At which biaxial strain in the (001) plane does the density of YBiSbBrO4 (I4/mmm) come to 6.721 g/cm³, within 0.009 g/cm³? We determine this with PET-OMat-S in UPET. Only the settings -0.75, 0, +0.75 and +1.5 % are open to calculation.

We start at 0 % and obtain 6.776 g/cm³. The current result is too high. It is known that stretching a crystal usually lowers its density. The search accordingly steps to +1.5 %, where the value becomes 6.658 g/cm³. From a linear estimate through the last two runs, the target lies at about +0.70 %. The closest setting we can use is +0.75 %, which gives 6.716 g/cm³. The value falls within the tolerance, and the search concludes here.